# Screening of films with (010) faces that contain selenium for a target ionisation energy

This section searches 12 films with (010) faces that contain selenium for an ionisation energy of 3.945 eV, within 0.060 eV. Calculations are done individually with SIESTA, using LDA. All calculations used geometries relaxed beforehand with PBEsol.

Values of band gap for each candidate, from earlier calculations, are listed below.

```
candidate,crystal structure,film,band gap (eV)
ZnCdSe2(010),Cm,10.3 Å,1.66
Mg4TeSe3(010),Cm,10.7 Å,2.44
Hg4TeSeS2(010),Cm,6.5 Å,1.14
Ge3TeSeS(010),Cm,4.0 Å,0.84
Mg2SeS(010),Pmmn,16.0 Å,1.79
Ga2Se3(010),Cc,11.7 Å,1.23
ZnCd3Se2S2(010),Cm,4.1 Å,2.59
Zn2SeS(010),Cm,7.8 Å,2.64
NaLiSb2Se4(010),Cm,8.6 Å,0.38
Sb4Te5Se(010),Cm,8.5 Å,0.73
Rb2CaHfSe4(010),C2/m,10.1 Å,0.20
Pb5SeS4(010),Immm,8.9 Å,0.80
```

Among films with (010) faces that contain selenium, a larger band gap has mostly been found together with a higher ionisation energy in earlier results. This trend is used to select candidates.

NaLiSb2Se4(010) is calculated first and gives 5.081 eV.

Above target. Next is Rb2CaHfSe4(010), with a smaller band gap (0.20 eV). Result: 3.977 eV.

This crystal is the one sought, and the search ends.